Searching among crystals of three elements for a target shear modulus

Which of 12 crystals of three elements has a shear modulus of 17 GPa, to within 3 GPa? We calculate the shear modulus with SevenNet-0 in SevenNet 0.13.0, one candidate at a time.

For reference, the table below lists the mean nearest-neighbour distance of every candidate, taken from earlier calculations.

| candidate | structure | mean nearest-neighbour distance (Å) |
|---|---|---|
| BiSbO4 | P2_1/c | 2.01 |
| CrMoN2 | Pmm2 | 2.07 |
| YPtBi | P4_2/mmc | 2.95 |
| LiNbS2 | P-3m1 | 2.51 |
| Al3Sb2As | P3m1 | 2.57 |
| BaSrO4 | Pmmn | 1.89 |
| Cd6TeSe5 | P3m1 | 2.70 |
| ZrHfN2 | P4/nmm | 2.25 |
| YTaO4 | Cmmm | 2.04 |
| LiBiTe2 | R-3m | 3.07 |
| Zr3MoN4 | P-6m2 | 2.26 |
| Mg2TaN3 | C2/m | 2.15 |

In earlier results for crystals of three elements, candidates with a larger mean nearest-neighbour distance have mostly had a lower shear modulus, which points the search in a useful direction.

1. We calculate Mg2TaN3 first and obtain 81 GPa.
2. The value exceeds the target, so we turn to a crystal with a larger mean nearest-neighbour distance. For YPtBi, at 2.95 Å, the result is 21 GPa.
3. A straight line through the last two results puts the target at a mean nearest-neighbour distance of about 3.00 Å. Of the candidates left, LiBiTe2 comes nearest (3.07 Å), and it gives 16 GPa.

The search is therefore over: this crystal meets the requirement.